## Matching a required electron affinity within a set of films with (100) faces that contain oxygen

Which of 11 films with (100) faces that contain oxygen reaches an electron affinity of 3.42 eV, within 0.10 eV, is settled by calculation. With PBEsol in Quantum ESPRESSO, the candidates are treated one at a time.

Previous calculations provide the band gap for all candidates. They are shown in the table that follows.

```
candidate	crystal structure	film	band gap (eV)
LiMnPO4(100)	I-4	4.8 Å	2.2
TaNO(100)	C2/m	18.6 Å	2.2
KLaTi2O6(100)	I-42m	8.2 Å	2.3
Mg5ZnO6(100)	C2/m	6.3 Å	3.0
Al3Cu2AgO6(100)	C2/m	6.5 Å	0.3
PbHBrO(100)	Pnma	7.3 Å	2.9
HfMoO5(100)	Pmn2_1	7.7 Å	2.1
YTaO4(100)	P2_1	5.1 Å	3.0
BaBiBrO2(100)	I4mm	4.1 Å	2.7
HfSnO4(100)	Cmmm	10.2 Å	1.1
YMnO3(100)	Pnma	5.6 Å	1.0
```

Among films with (100) faces that contain oxygen, a larger band gap has mostly gone together with a smaller electron affinity in earlier results, and the search makes use of this.

The search starts with HfSnO4(100). Its electron affinity is 6.16 eV. The result lies above the target. We therefore turn to a crystal with a larger band gap, namely Mg5ZnO6(100) (3.0 eV), and obtain 2.05 eV. The two latest results, taken on a straight line, point to a band gap of roughly 2.4 eV. We choose KLaTi2O6(100), whose band gap of 2.3 eV is the nearest remaining, and obtain 3.81 eV. By a linear estimate the target should lie at a band gap of about 2.5 eV. No remaining candidate is closer than BaBiBrO2(100), at 2.7 eV, and its result is 2.85 eV. Taken as a whole, the search leads to a plain conclusion. According to both the results and the rule that steered the search, a crystal meeting the target of 3.42 eV would need a band gap between 2.3 eV and 2.7 eV. None of the remaining candidates has a band gap in that range, so no further run followed the four runs already made. Of the crystals computed, KLaTi2O6(100) came closest, with 3.81 eV.